**Finding the pressure at which LuAl2BiO6 (P4/mmm) has the required mean nearest-neighbour distance**

At which pressure does the mean nearest-neighbour distance of LuAl2BiO6 (P4/mmm) reach 1.973 Å, within 0.002 Å? This is answered with MACE-MPA-0+D3(BJ) calculations in MACE. The accessible settings are limited to 0, 2.5, 5, 7.5 and 10 GPa, and no intermediate values can be run.

The search starts at 0 GPa, which gives 2.005 Å. Because pressure usually brings the atoms closer together, a value that is too high indicates which side to search next. The choice is 2.5 GPa, giving 1.996 Å. From a linear estimate through the last two runs, the target lies near 8.9 GPa. The run at 10 GPa, the closest available, gives 1.974 Å. This meets the target: at 10 GPa the result is 1.974 Å, after three runs in total.